# KTaO3 (cubic perovskite): finding the biaxial strain in the (001) plane that gives the wanted band gap

At which biaxial strain in the (001) plane does the band gap of KTaO3 (cubic perovskite) reach 2.128 eV, within 0.008 eV? I answered this with PBEsol calculations in GPAW 26.7.0. The only settings available for runs are -2.4, -1.2, 0, +1.2 and +2.4 %.

At 0 % the result is 2.081 eV. Since the result is too low and I could not yet tell which way to move, I tried +1.2 %: 2.013 eV.

Drawing a straight line through the last two results puts the target near -0.8 %. So next is -1.2 %, giving 2.106 eV. Right direction, not far enough yet. Next is -2.4 %, giving 2.127 eV. This run meets the target. The answer is -2.4 %, giving 2.127 eV.